This section determines, by PBE calculations in GPAW 26.7.0, the strain along [1-100] under uniaxial stress that brings the minimum direct gap of GaAlP2 (P3m1) to 1.438 eV with a tolerance of 0.010 eV. It should be borne in mind that the workflow permits runs at -1, 0, +1 and +2 % alone.

At 0 %, the starting point, the result is 1.524 eV. Too high so far. A second run, needed to establish the direction, is made at −1 % and returns 1.527 eV. The step took the value away from the target, and so +2 %, on the other side, is tried next. It gives 1.332 eV. With the results at 0 % and +2 % on either side of the target, +1 % is chosen as a point in between, giving 1.432 eV. This falls within tolerance, so the search is complete after four runs. By interpolation between the calculated points, the value would equal 1.438 eV at roughly +0.93 %.